I want the band gap of AlGaCu2O4 (P-3m1) to come to 1.263 eV, within 0.007 eV, and I search for the biaxial strain in the (0001) plane that achieves this with PBEsol calculations in VASP. Keep in mind that the calculations cover just -1.2, 0, +1.2 and +2.4 %. Values in between were not computed.

I begin with 0 %, which yields 1.365 eV.

Since the result is too high and one run shows no direction, I add a run at +2.4 %. It gives 1.263 eV.

This meets the target of 1.263 eV within the tolerance, and the search stops.